**Identification of a crystal with a specified minimum direct gap among crystals that contain oxygen**

This search concerns 12 crystals that contain oxygen, of which one with a minimum direct gap within 0.1 eV of 3.3 eV is to be found. Each candidate is evaluated separately in the unnamed plane-wave code with r2SCAN. Values of formation energy from earlier calculations are given for all candidates in the following table.

\begin{tabular}{lr}
\hline
candidate & formation energy (eV/atom) \\
\hline
ZrHf2SiO8 (R3m) & -3.17 \\
ZrSnO3 (P4mm) & -2.59 \\
MgSn2TeO6 (Fm-3m) & -1.43 \\
KCaCO3F (P-6m2) & -2.64 \\
Mg2BiSb3O12 (Cmm2) & -1.81 \\
BaHf2SnO6 (P4/mmm) & -3.09 \\
Zr3HfO8 (Immm) & -3.70 \\
CdCo2O4 (Pmmn) & -1.32 \\
Ba2YTaO6 (C2/m) & -3.48 \\
Ba2Zn3As2O2 (I4/mmm) & -1.47 \\
ZrHfTi2O8 (P2) & -3.51 \\
Ti2N2O (Cmc2\_1) & -2.04 \\
\hline
\end{tabular}

Among crystals that contain oxygen, a higher formation energy has mostly been found together with a smaller minimum direct gap in earlier results, and the search is guided accordingly.

Starting with CdCo2O4, a value of 1.2 eV was obtained. Being below the target, the result points to a lower formation energy. For ZrSnO3 (formation energy -2.59 eV/atom), the calculation gave 2.4 eV. A straight line through the last two results put the target at a formation energy of about -3.54 eV/atom. Of the remaining candidates, ZrHfTi2O8 came nearest (-3.51 eV/atom) and gave 3.3 eV. With this result inside the tolerance, the search among the crystals was concluded after three runs.